# A target band gap in crystals that contain oxygen

Take 10 crystals that contain oxygen. We're looking for a band gap of 4.3 eV, to within 0.2 eV. We compute one candidate at a time, with PBE in the unnamed code.

Earlier calculations gave the formation energy for every candidate. The table lists them.

```
candidate  structure  formation energy (eV/atom)
HfTi2VO8        Pmmm                       −2.89
NaBiO2          C2/c                       −1.35
Sr2NiTeO6     P4/mcc                       −1.72
WSn3O8            P2                       −1.66
SrFe2SnO6     P4/mmm                       −1.52
PbTiO3          I4/m                       −2.31
BaCaSn2O6      I-42m                       −2.15
CaBe3O4         Amm2                       −2.46
Ga3O4          Fd-3m                       −1.58
ZrHf3O8        P-4m2                       −3.40
```

Earlier results for crystals that contain oxygen show a pattern. Those with a higher formation energy mostly have a smaller band gap. We use that to pick the next candidate.

Let's begin with Ga3O4. We get 0.0 eV. The value is too low, so we move to a lower formation energy. We take ZrHf3O8 (−3.40 eV/atom) and get 4.3 eV. That is close enough to 4.3 eV. We are done after two runs.